## In search of the right biaxial strain in the (0001) plane: the density of Al5Ga5As2C6 (P3m1)

At which biaxial strain in the (0001) plane does the density of Al5Ga5As2C6 (P3m1) reach 4.572 g/cm³, within 0.006 g/cm³? Calculations with PET-OMat-S in UPET 0.3.1 are used to answer this question. Within this study, a crystal can be computed at -0.5, 0, +0.5 and +1 % only.

A first calculation at 0 % yields 4.559 g/cm³. It is well established that stretching a crystal usually lowers its density. As the current result was too low, the setting -0.5 % was the sensible next choice, and it returned 4.589 g/cm³. The search ended without a match. The target of 4.572 g/cm³ falls between the results for the adjacent settings -0.5 % and 0 %, but both miss it by more than the tolerance allows. The nearest result came from 0 %, with 4.559 g/cm³. Interpolating linearly between the two suggests the target would be reached at about -0.22 %.